**The minimum direct gap of ZrTiO4 (Cm) as a function of strain along [010] under uniaxial stress**

For ZrTiO4 (Cm), we seek the strain along [010] under uniaxial stress giving a minimum direct gap of 5.533 eV, with a tolerance of 0.007 eV, from GLLB-SC calculations carried out in GPAW 26.7.0. All structures used here were relaxed beforehand with PBEsol. Calculations are available only at -1.6, -0.8, 0 and +1.6 %.

Starting at 0 %, we obtain 5.604 eV.

A single run leaves the direction open, and the value is above the target. We therefore calculate at +1.6 % as well and obtain 5.529 eV. This result lies within the tolerance, which ends the search after two runs.